Among 15 crystals of four elements, we look for one with a volume per atom of 12.74 Å³, to within 0.30 Å³. Calculations use PBE+U in VASP, one candidate per run.

For each candidate, the mean atomic mass is known in advance:

```json
[
  {"candidate": "RbMnPbF7 (Cmcm)", "mean atomic mass (u)": 48.1},
  {"candidate": "Li2MnN2O8 (P4bm)", "mean atomic mass (u)": 17.3},
  {"candidate": "Ca2MnP2O9 (C2/c)", "mean atomic mass (u)": 24.4},
  {"candidate": "Eu2Ga10RuOs2 (P4/mbm)", "mean atomic mass (u)": 98.8},
  {"candidate": "ZnCrAlO4 (Imma)", "mean atomic mass (u)": 29.8},
  {"candidate": "Rb3CoPdO4 (Cmcm)", "mean atomic mass (u)": 54.0},
  {"candidate": "SrNiGe2O6 (C2/c)", "mean atomic mass (u)": 38.8},
  {"candidate": "LiHf2CoF11 (C2/m)", "mean atomic mass (u)": 42.1},
  {"candidate": "K2NaCrF6 (Fm-3m)", "mean atomic mass (u)": 26.7},
  {"candidate": "NiAg2O2F (P-3m1)", "mean atomic mass (u)": 54.2},
  {"candidate": "Sr3ScVO6 (C2/c)", "mean atomic mass (u)": 41.3},
  {"candidate": "RbFeSi3O8 (C2)", "mean atomic mass (u)": 27.2},
  {"candidate": "Ba3NdCoO6 (R-3c)", "mean atomic mass (u)": 64.7},
  {"candidate": "LiVAg2O4 (Pmn2_1)", "mean atomic mass (u)": 42.2},
  {"candidate": "Rb2SrCo2F8 (R-3m)", "mean atomic mass (u)": 40.6}
]
```

The choice is guided by earlier results for crystals of four elements, where a higher mean atomic mass mostly went along with a larger volume per atom.

1. The calculation for LiHf2CoF11, our first candidate, gives a volume per atom of 13.73 Å³.
2. That result is too high, so a crystal with a lower mean atomic mass comes next: SrNiGe2O6, whose mean atomic mass is 38.8 u. It gives 12.87 Å³.

That matches the target within the tolerance. This crystal is the one we were looking for.